Screening crystals that contain germanium for a target shear modulus

This search identifies, among 14 crystals that contain germanium, a crystal whose shear modulus equals 40 GPa within 4 GPa, calculating one candidate at a time (PET-OMat-S, UPET 0.3.1). Previously calculated volumes per atom of the candidates are given below.

```
candidate     structure  volume per atom (Å³)
Si3Ge2SnN8           Cm                 9.860
PdIr3Si3Ge           Pm                15.071
Si2Ge3Sn2C          R3m                22.587
Hf3TaSiGe          Ama2                18.363
Si2Ge3Sn           C222                24.318
SiGe2Sn3N8         C2/m                11.581
Fe4Co2SiGe       Pmn2_1                11.367
V2Co4Si3Ge         Amm2                12.805
Hf2CoCuGe2          R3m                17.043
BeCu2GeTe3Se         P1                24.747
EuPd2Ge2         P4/nmm                19.654
Pd3PtSi3Ge           Pm                15.556
Si4Ge3SnPbC3         Cm                17.766
ZnNiGe2           P-3m1                16.261
```

Earlier results show that crystals that contain germanium with a larger volume per atom mostly have a lower shear modulus. The selection follows this trend.

1. For BeCu2GeTe3Se, the first candidate, the shear modulus is 27 GPa.
2. The value is too low. Si2Ge3Sn, with a smaller volume per atom (24.318 Å³), gives 41 GPa.

This is the crystal sought, found after two runs.